Among 13 films that contain aluminium, we searched for one with an electron affinity of 4.38 eV to within 0.06 eV. Each candidate was calculated in turn with LDA as implemented in GPAW 26.7.0. The calculations used structures that had previously been relaxed with r2SCAN. The following table reports, for each candidate, the band gap obtained in earlier calculations.

| candidate | crystal structure | film | band gap (eV) |
|---|---|---|---|
| SrAl2GaAs(11-20) | P3m1 | 4.2 Å | 0.7 |
| AlGa2SbAs2(11-20) | P3m1 | 6.2 Å | 0.2 |
| AlIn2Sb3(11-20) | P3m1 | 9.1 Å | 0.9 |
| Al3Ga2P5(010) | Cm | 5.8 Å | 0.4 |
| AlIn2As3(100) | I-4m2 | 10.5 Å | 0.7 |
| Al4GeO8(001) | C2/m | 15.2 Å | 2.1 |
| Al3SbAs2(110) | – | 12 Å, Sb at the surface | 0.5 |
| Ga3AlAs4(11-20) | P3m1 | 8.0 Å | 1.4 |
| Al2SiGeO7(010) | Cm | 3.9 Å | 1.0 |
| AlBN2(11-20) | P3m1 | 5.7 Å | 2.4 |
| Li3AlGa2Se3S3(010) | Cm | 11.0 Å | 2.0 |
| AlGa2B3N6(010) | Cm | 4.3 Å | 0.6 |
| Al2GaN3(11-20) | P-3m1 | 8.7 Å | 0.6 |

For films that contain aluminium, earlier results indicate that the electron affinity is mostly smaller where the band gap is larger. The choice of candidates follows this trend. The first calculation, for SrAl2GaAs(11-20), gave 3.42 eV. The value was too low. The next candidate, AlGa2SbAs2(11-20), has a smaller band gap of 0.2 eV, and it gave 5.00 eV. A straight line through the last two results puts the target at a band gap of about 0.4 eV. Of the remaining candidates, Al3Ga2P5(010) comes nearest, at 0.4 eV, and it gave 5.29 eV. Contrary to the rule of thumb, Al3Ga2P5(010) moved the result away from the target. Factors other than the band gap must also play a part. With the result above the target, we turned to Al2GaN3(11-20), whose band gap of 0.6 eV is larger. It yielded 4.36 eV. It is therefore the crystal that was looked for. The search required four runs.